**Tuning the volume per atom of Sr2HfSnO6 (I4/m) by biaxial strain in the (001) plane**

I sought the biaxial strain in the (001) plane at which the volume per atom of Sr2HfSnO6 (I4/m) comes to 14.1 Å³ with a tolerance of 0.1 Å³, running PET-OMat-S calculations in UPET at several settings. The available data are limited to the settings -3, -1.5, 0, +1.5 and +3 %.

The first run, at 0 %, gives 13.8 Å³.
It is known that stretching a crystal usually gives it more volume. With the current value too low, this points me towards +1.5 %, where the result is 14.1 Å³.
This meets the target of 14.1 Å³ within the tolerance, which concludes the search.